Using PBE+U in VASP 6.6.1, we calculate the formation energy of 12 crystals that contain rubidium one by one until a value of -3.187 eV/atom, within 0.070 eV/atom, is found.

For each candidate, the volume per atom is already known from earlier calculations, and we list it below.

| candidate | volume per atom (Å³) |
|---|---|
| RbMn3F10 (Pmma) | 14.08 |
| Rb2Fe3SnF12 (R-3m) | 17.70 |
| Rb4MgFe3F12 (C222) | 14.98 |
| RbTi3CrO8 (Cm) | 12.17 |
| RbLaMnO3 (C2/m) | 17.79 |
| Rb2KMn3F9 (P6_3/mmc) | 16.50 |
| Rb3CoF5 (P4/mbm) | 20.67 |
| RbMnBe3F9 (P-6c2) | 14.59 |
| Cs4Rb2Fe2O5 (C2/m) | 25.65 |
| Rb3MnAgO4 (C2/c) | 21.54 |
| RbKFeO2 (P2_12_12_1) | 24.63 |
| Rb3MgMn2F9 (P6_3/mmc) | 15.84 |

We know from earlier results that, within crystals that contain rubidium, a larger volume per atom usually comes with a higher formation energy, and we let this guide the choice.

The first candidate is Rb3MnAgO4. Its formation energy is -1.443 eV/atom.

To bring the value down, the next candidate is RbTi3CrO8, with a smaller volume per atom, namely 12.17 Å³. Its result is -3.133 eV/atom.

With this value inside the tolerance, the search is complete after two runs, and this crystal is the one sought.